**The band gap of sheets that contain aluminium and a search for a target value**

The task is to find, among 12 sheets that contain aluminium, a crystal whose band gap is 2.536 eV to within 0.060 eV. I run r2SCAN calculations in the unnamed plane-wave code for one candidate after another.

I start from the mean nearest-neighbour distance of each candidate, known from earlier calculations:

| candidate | mean nearest-neighbour distance (Å) |
|---|---|
| AlN | 1.7925 |
| Al4TeSeS2 | 2.3805 |
| AlGa7Te2Se2S4 | 2.3904 |
| Al6Se5S | 2.4157 |
| AlPd5I2 | 2.6938 |
| Al2TeSe | 2.5540 |
| AlGaSeS | 2.3726 |
| AlClO | 2.0076 |
| AlGaTeSe | 2.5158 |
| GaAlN2 | 1.8028 |
| Ga3AlN4 | 1.8138 |
| Al6TeSe3S2 | 2.4165 |

Earlier results for sheets that contain aluminium show that those with a larger mean nearest-neighbour distance mostly have a smaller band gap. I use this to guide my choice.

1. I begin the search with AlClO and obtain a band gap of 6.854 eV.
2. Too high, so the next candidate should have a larger mean nearest-neighbour distance. I pick AlPd5I2, with 2.6938 Å, which gives 0.000 eV.
3. Fitting a straight line through the two latest results, I estimate a mean nearest-neighbour distance of about 2.4399 Å. No remaining crystal is closer than Al6TeSe3S2, with 2.4165 Å, which gives 2.280 eV.
4. A linear estimate based on the last two results points to a mean nearest-neighbour distance of about 2.3854 Å. With 2.3805 Å, Al4TeSeS2 is the closest candidate left. It gives 1.896 eV.
5. For Al4TeSeS2 the result went against the rule of thumb and away from the target. This tells me that more than the mean nearest-neighbour distance matters, and I go on with the search. Since the value is too low, I choose a crystal with a smaller mean nearest-neighbour distance, namely AlGaSeS at 2.3726 Å. Its result is 2.505 eV.

This crystal meets the requirement, so no further candidates need to be checked.